We want to know at what biaxial strain in the (111) plane the minimum direct gap of RbAlO2 (Fd-3m) comes to 3.41 eV, give or take 0.01 eV. To find out, we run PBEsol in VASP. The settings we are able to run are -1.6, -0.8, 0, +0.8 and +1.6 %, and no others.

Starting at 0 %, we obtain 3.36 eV. Too low so far. To see which way the value moves, we try −1.6 % and get 3.41 eV. The result lies within the tolerance, which completes the search.